### A search among single layers for a given electron affinity

We want to find, among 13 single layers, one whose electron affinity is 5.156 eV to within 0.080 eV. Each candidate is calculated in turn with PBE in CP2K. These calculations start from structures that had already been relaxed with PBEsol. The table below collects the band gap for every candidate, taken from earlier calculations.

| candidate | band gap (eV) |
|---|---|
| HfSnSeS3 | 0.00 |
| ZrHf3Se7S | 0.49 |
| MoTe2 | 1.21 |
| GaIn2Se3 | 1.81 |
| Al6Se5S | 2.07 |
| ZrSe2 | 0.38 |
| ZrS2 | 1.10 |
| GaSe | 1.91 |
| Al4Te2SeS | 1.68 |
| NbSeSCl2 | 1.46 |
| BiCl3 | 3.39 |
| Zr3Se4S2 | 0.58 |
| BiClO | 2.75 |

Among single layers, a larger band gap has mostly gone together with a smaller electron affinity in earlier results. We use this to choose the next candidate.

A first calculation for GaSe gives an electron affinity of 3.611 eV. Because the result is too low, we choose ZrSe2 next, whose band gap of 0.38 eV is smaller. Its value is 5.237 eV. A linear estimate based on the last two results points to a band gap of about 0.46 eV. Among the candidates still open, ZrHf3Se7S (0.49 eV) is nearest, giving 5.139 eV. With this result the search is complete, as this crystal is the one we set out to find.